At which pressure does the volume per atom of Rb2S (antifluorite) come to 33.58 Å³, within 0.50 Å³? revPBE+D3(BJ) calculations in CP2K 2026.2 were used to find out. The calculations could be set up at 0, 2, 4, 6 and 8 GPa and at no other settings.

Run one was done at 0 GPa and gave 39.44 Å³. The last result was too high. The next setting, 2 GPa, was chosen on the side indicated by the fact that pressure lowers the volume per atom. It gave 35.74 Å³. A straight line through the last two runs reached the target at about 3.2 GPa. The nearest available setting was 4 GPa, which gave 33.31 Å³. The result met the target of 33.58 Å³ within the tolerance, so no further runs were made.